## Finding the biaxial strain in the (100) plane at which NbP (Pnma) reaches a target density

Which biaxial strain in the (100) plane gives NbP (Pnma) a density of 6.46 g/cm³, to within 0.02 g/cm³? This is determined by calculations with PBEsol in VASP 6.6.1. The choice of setting is restricted to 0, +1.2, +2.4 and +3.6 %.

A first calculation at +3.6 % yields 6.23 g/cm³. The search moves to +1.2 %, because the value is too low and stretching a crystal usually lowers its density. At +1.2 % the result is 6.41 g/cm³.

A linear estimate from the last two runs puts the target near +0.5 %. The next run is at 0 %, the closest setting available, and gives 6.49 g/cm³. Between the neighbouring settings 0 % and +1.2 % the result passes through 6.46 g/cm³, yet neither is within tolerance. The nearer of the two is 0 %, giving 6.49 g/cm³. The linear estimate for the target is about +0.5 %.